### Choosing the thickness of a film with (110) faces that gives BeS (zinc blende) its target mean nearest-neighbour distance

Find the thickness of a film with (110) faces that brings the mean nearest-neighbour distance of BeS (zinc blende) to 2.04 Å within 0.01 Å. Calculations use r2SCAN in VASP. Calculations can only be run at the following settings: 5.2, 10.3, 15.5 and 20.7 Å.

At 20.7 Å the result is 2.09 Å.

The first run, at the outermost setting, gave a value that is too high. With that, the search can only move in one direction. Next comes 15.5 Å, with a result of 2.08 Å.

The step was in the correct direction yet fell short, so we move further, to 5.2 Å, and obtain 2.04 Å.

This falls within the tolerance, which ends the search.